Which biaxial strain in the (0001) plane gives InSe (P-6m2) a band gap of 0.971 eV, within 0.040 eV? We find out by calculation with HLE17 in VASP 6.6.1. The crystal structures were relaxed beforehand with r2SCAN+D3(BJ). Runs are available only at -1.2, 0, +1.2 and +2.4 %.

The first run, at 0 %, gives 0.870 eV. We are below the target. To learn the direction, a second run is needed. At +1.2 % it gives 0.656 eV. We moved in the wrong direction. The next setting, -1.2 %, lies on the other side. The result is 1.081 eV. The target of 0.971 eV is bracketed by -1.2 % and 0 %. There is no setting between these two. Neither result is within the tolerance. We report 0 % as closest, with 0.870 eV. A straight line between the two results hits the target at roughly -0.6 %.

For reference, the next table gathers all of these runs in the order in which they were done.

| strain (%) | band gap (eV) |
|---|---|
| 0 | 0.870 |
| 1.2 | 0.656 |
| -1.2 | 1.081 |